Take HfNbN2 (Imma). Which pressure gives it a lattice parameter b of 8.846 Å, to within 0.004 Å? We'll find out by running PBEsol in VASP. We can't pick any setting we like. We can run at 0, 2.5, 5 and 10 GPa, and only there.

Let's begin at 0 GPa. We get 8.867 Å. So far the value is too high. We know that pressure usually shortens the lattice parameters. So the next setting is 5 GPa. It gives 8.822 Å. Put a straight line through those two points. The target sits at roughly 2.3 GPa. We run 2.5 GPa, the nearest setting, and get 8.844 Å. This one is within the tolerance. So we are finished. It took three runs.